This section determines, by PBEsol calculations in the unnamed code, the biaxial strain in the (001) plane that brings the maximum zone-centre phonon frequency without LO shift of MgCd2HgS4 (I-42m) to 339.6 cm⁻¹ within 0.6 cm⁻¹. Runs can be performed at -1, -0.5, 0, +0.5 and +1 %, and at no other setting.

A first calculation at 0 % returns 342.4 cm⁻¹. The value exceeds the target, and the direction of the dependence is not yet known. A second run at -1 % gives 348.3 cm⁻¹. A straight line through the two most recent runs puts the target at roughly +0.47 %. The next run uses +0.5 %, the closest possible setting, and yields 339.3 cm⁻¹. With this result the target of 339.6 cm⁻¹ is reached within the tolerance, and the search stops.

All runs described above are listed below in the order in which they were made.

| strain (%) | max. phonon at Γ, no LO shift (cm⁻¹) |
|---|---|
| 0 | 342.4 |
| -1 | 348.3 |
| 0.5 | 339.3 |